# Screening crystals that contain beryllium by minimum direct gap

There are 10 crystals that contain beryllium to choose from. We want one whose minimum direct gap is 3.83 eV, within 0.30 eV, and we calculate one candidate at a time with PBE in Quantum ESPRESSO.

Earlier calculations provide a useful starting point. The table lists the volume per atom of every candidate.

| candidate | structure | volume per atom (Å³) |
|---|---|---|
| BeF2 | fluorite | 7.96 |
| MgBeS4 | P2_1/c | 16.59 |
| Mg2BeHg2Te5 | R3m | 33.13 |
| Be2TlBO3F2 | R32 | 13.19 |
| BeBi3PS4 | P-43m | 24.84 |
| BeS | zinc blende | 14.49 |
| ZnBeS2 | P3m1 | 17.26 |
| Mg3BeO4 | Cm | 10.83 |
| LiBeP | P4/nmm | 12.98 |
| BeO | zinc blende | 6.97 |

For crystals that contain beryllium, earlier results suggest a pattern. Where the volume per atom is larger, the minimum direct gap is mostly smaller. We let this guide the search. We begin with BeF2. Its minimum direct gap comes out as 7.29 eV. The value is above the target. We therefore choose ZnBeS2, which has a larger volume per atom of 17.26 Å³, and obtain 3.11 eV. A straight line through the last two results puts the target at a volume per atom of about 15.66 Å³. Of the crystals left, MgBeS4 comes nearest, with 16.59 Å³. It gives 2.11 eV. The rule of thumb fails for MgBeS4. Its result lies further from the target, so the volume per atom does not tell the whole story. We go on. We are below the target, so the next crystal should have a smaller volume per atom. Mg3BeO4 fits, with 10.83 Å³, and gives 3.78 eV. This is within the tolerance of the target, so this crystal is the one we were looking for.